To find a crystal among 12 crystals that contain oxygen whose density equals 4.96 g/cm³ within 0.20 g/cm³, we calculated the density candidate by candidate using PBEsol in the unnamed plane-wave code. The table below gives the known mean atomic mass for every candidate.

```
candidate	structure	mean atomic mass (u)
PbSbO3	cubic perovskite	75.39
Zn5CdTe5O	P3m1	91.11
TiRuPb2O6	P4/mmm	65.93
BiPO4	Cmcm	50.66
SrMnSeO6	P312	35.28
ScInO3	Pmn2_1	41.55
Y4S5O	P2_12_12	53.19
SrHfTi2O6	P4/mmm	45.78
SrCaGe2O6	Pmma	36.90
BaMg3Nb2Al2O12	I4mm	32.10
CaHf2PbO6	P4/mmm	70.03
La2TiBiO6	P4/mmm	63.07
```

Earlier results for crystals that contain oxygen show that those with a higher mean atomic mass mostly also have a higher density, and this trend guided the choice among the candidates.

The first candidate, BaMg3Nb2Al2O12, gives a density of 4.26 g/cm³. This is below the target, so we turned to a crystal with a higher mean atomic mass, namely ScInO3 (41.55 u), which gives 6.27 g/cm³. A straight line through the last two results puts the target at a mean atomic mass of about 35.39 u. Of those left, SrMnSeO6 comes nearest (35.28 u), and it gives 4.71 g/cm³. A straight line through the last two results puts the target at a mean atomic mass of about 36.28 u. Of the candidates left, SrCaGe2O6 comes nearest, with 36.90 u. It gives 5.71 g/cm³. Taken together with the rule that guided the search, the results so far place the desired crystal at a mean atomic mass between 35.28 u and 36.90 u. None of the candidates that remain untried falls within this interval, so the search ends here without a match. The closest value obtained was that of SrMnSeO6, at 4.71 g/cm³.